Finding the biaxial strain in the (0001) plane that gives AlGa2InSe6 (R3) a chosen in-plane stress

The aim here is to find the biaxial strain in the (0001) plane at which the in-plane stress of AlGa2InSe6 (R3) reaches 1.202 GPa, to within 0.200 GPa. This was done with calculations using PET-MAD-S 1.6 in UPET. Only a fixed set of settings was available for the calculations, namely -1.6, -0.8, +0.8 and +1.6 %, so the answer has to be one of these.

The search began with a run at -0.8 %, giving -1.196 GPa. It is known that more stretching needs more tensile stress. As the result up to this point was too low, this pointed towards +1.6 %, which gave 2.233 GPa.

A straight line through the last two runs reaches the target at about +0.88 %. The nearest available setting is +0.8 %, which gives 1.153 GPa. As this falls within the tolerance, no further runs were needed.